At what share of Zn replaced by Hg does the density of ZnS (zinc blende) reach 7.604 g/cm³, to within 0.200 g/cm³? This is answered with a series of SCAN+rVV10 calculations in VASP. No intermediate settings are available, as runs are limited to 0, 25, 50, 75 and 100 %.

Starting at 0 % gives a value of 4.180 g/cm³. With the first run at the limit of the range giving too low a value, the remaining settings all lie on one side of it. Of these, 50 % is taken next. The result is 6.203 g/cm³. A linear estimate from the last two results puts the target at roughly 85 %, so the next run is at 75 %. It gives 6.949 g/cm³. The last two runs, joined by a straight line, point to about 97 %. Running at the nearest available setting, 100 %, gives 7.579 g/cm³. The result is close enough to 7.604 g/cm³, and the search stops here after four runs.